Which of 11 crystals that contain molybdenum has a maximum zone-centre phonon frequency without LO shift of 306.3 cm⁻¹, within 20.0 cm⁻¹? The candidates are calculated one by one with SevenNet-0 in SevenNet.

For each candidate, the mean nearest-neighbour distance has been obtained in earlier calculations. These values are as follows.

| candidate | structure | mean nearest-neighbour distance (Å) |
|---|---|---|
| NbPt6Mo | P-6m2 | 2.7831 |
| Al2WMo5 | P-4m2 | 2.5588 |
| Mo2AsP | Pmn2_1 | 2.4938 |
| Hf3MoN4 | P-6m2 | 2.2293 |
| ZrHfMo2N4 | Pmm2 | 2.2115 |
| Ti2MoGe2 | P4/mbm | 2.5725 |
| NbRe2Mo | C2/m | 2.7313 |
| Ti2Mo2CN | Imm2 | 2.0852 |
| Zr2V2WMo | C2/m | 2.7917 |
| NbCo4Mo | F-43m | 2.4963 |
| WMoO6 | P4/mmm | 1.9251 |

Within crystals that contain molybdenum, earlier results show a lower maximum zone-centre phonon frequency without LO shift mostly accompanying a larger mean nearest-neighbour distance, which guides the selection.

Starting with NbPt6Mo, the calculation gives a maximum zone-centre phonon frequency without LO shift of 138.6 cm⁻¹.

Since the value is too low, a candidate with a smaller mean nearest-neighbour distance follows, namely Ti2MoGe2 with 2.5725 Å. The calculation gives 268.6 cm⁻¹.

A straight line through the last two results puts the target at a mean nearest-neighbour distance of about 2.5114 Å. Of the remaining candidates, NbCo4Mo comes nearest (2.4963 Å), and it gives 357.1 cm⁻¹.

A straight line through the last two results puts the target at a mean nearest-neighbour distance of about 2.5400 Å. Of those left, Al2WMo5 comes nearest (2.5588 Å), and it gives 304.6 cm⁻¹.

Having reached the target after four runs, the search ends with this crystal.